Finding the biaxial strain in the (100) plane that gives Sr3Zr3Co2Ni2 (Cm) the wanted volume per atom

I want to find the biaxial strain in the (100) plane at which the volume per atom of Sr3Zr3Co2Ni2 (Cm) reaches 22.19 Å³, within 0.03 Å³, using PBEsol calculations in SIESTA 5.4.2. The settings open to me are -0.5, 0, +0.5 and +1 %, and nothing else.

Starting at 0 %, I get 22.37 Å³.

The current value is too high, and stretching a crystal usually gives it more volume. That points me to -0.5 %, which came out at 22.19 Å³.

This is within tolerance, so the search ends after two runs.